Calculations with MACE-MPA-0, done in MACE, are used to find the share of Al replaced by In at which the mean nearest-neighbour distance of Al3GaO6 (Cm) comes to 1.833 Å, within a tolerance of 0.009 Å. For reference, the available settings are 0, 33.3, 66.7 and 100 %, and no others.

Starting at 33.3 %, the calculation gives 1.888 Å. With the value too high and only one point so far, we add a run at 100 %, which gives 2.004 Å. The last two points define a straight line that meets the target at about 2 %. At 0 %, the closest available setting, the value is 1.831 Å. This meets the target: at 0 %, the value is 1.831 Å, after three runs in all.